# ZnAg2SnS4 (I-4): adjusting pressure to obtain a required density

The density of ZnAg2SnS4 (I-4) is to be brought to 4.93 g/cm³, within 0.03 g/cm³, by adjusting the pressure. All runs use PBEsol in the unnamed code. Only the settings 0, 2, 4 and 8 GPa are accessible to the calculations.

At 2 GPa, the initial calculation yields 5.06 g/cm³. At this stage the result is too high. It is known that pressure raises the density. The search therefore moves to 0 GPa, where the value is 4.92 g/cm³. The target of 4.93 g/cm³ is met at 0 GPa, with 4.92 g/cm³. The search took two runs. By interpolation, a value of precisely 4.93 g/cm³ corresponds to roughly 0.14 GPa.